### La2LuAlO6 (C2/m): choice of strain along [010] under uniaxial stress for a target volume per atom

PBEsol calculations in VASP 6.6.1 are used to find the strain along [010] under uniaxial stress that gives La2LuAlO6 (C2/m) a volume per atom of 12.40 Å³. A result within 0.01 Å³ counts as a match. Runs are available only at -3.6, -2.4, -1.2 and 0 %.

At 0 %, the first result is 12.59 Å³.

The last result was too high. The choice of the next setting follows from the fact that stretching a crystal usually gives it more volume. That setting is -2.4 %. It yields 12.46 Å³.

A straight line through the last two runs reaches the target at about -3.5 %. The nearest available setting is -3.6 %. It gives 12.39 Å³.

That is within the allowed distance from 12.40 Å³. The search is complete.

The complete set of runs is tabulated here in sequence.

| strain (%) | volume per atom (Å³) |
|---|---|
| 0 | 12.59 |
| -2.4 | 12.46 |
| -3.6 | 12.39 |